At which biaxial strain in the (11-20) plane does the mean nearest-neighbour distance of BaSr2Ti3O9 (P-3m1) equal 2.1156 Å, within 0.0010 Å? Calculations with PBEsol in the unnamed plane-wave code settle it. Settings are fixed in advance. They are -1, 0, +1 and +2 %, and runs are possible at these only.

The first run is at +2 %. It gives 2.1270 Å. The value so far is too high. It is known that stretching a crystal usually moves its atoms apart. The next setting is therefore 0 %. It gives 2.1158 Å. This lies within the tolerance. The search took two runs.